Which of the 11 crystals that contain gallium reaches a band gap of 2.99 eV, within 0.09 eV? The candidates are calculated in turn with r2SCAN, using VASP 6.6.1.

Earlier calculations give the volume per atom for each candidate, as shown below.

| candidate | structure | volume per atom (Å³) |
|---|---|---|
| GaInB2N4 | P-42m | 9.252 |
| YGaN2 | P-4m2 | 14.651 |
| GaInTe2 | R-3m | 27.802 |
| GaP | zinc blende | 20.259 |
| HfTi5Ga4 | P4/m | 16.708 |
| GaBiO3 | I4/mcm | 11.570 |
| Al2GaN3 | P4/nmm | 8.634 |
| Ga5GeSn2 | P3m1 | 24.007 |
| YSc4Ga2N7 | Cm | 11.661 |
| GaTlTeSe | P4mm | 27.729 |
| GaIn2N3 | P-3m1 | 11.580 |

Earlier results for crystals that contain gallium show that those with a larger volume per atom mostly have a smaller band gap. This guides the choice of the next candidate.

The search opens with GaInB2N4. Its band gap is 2.29 eV. Too low. We move to a smaller volume per atom and take Al2GaN3, whose volume per atom is 8.634 Å³. The result is 2.99 eV. The result falls within the tolerance, and the search among the crystals stops here after two runs.